For ZnO (wurtzite), the band gap depends on strain along [0001] under uniaxial stress. Which value gives 1.21 eV, within 0.01 eV? r2SCAN calculations in the unnamed code decide. Each run must use one of the listed settings. These are -1.2, 0, +1.2 and +2.4 %.

The first run, at 0 %, gives 1.24 eV.
The result is too high. One run says nothing about direction. So +1.2 % is tried. The result is 1.21 eV.
It meets the tolerance. In total the search took two runs.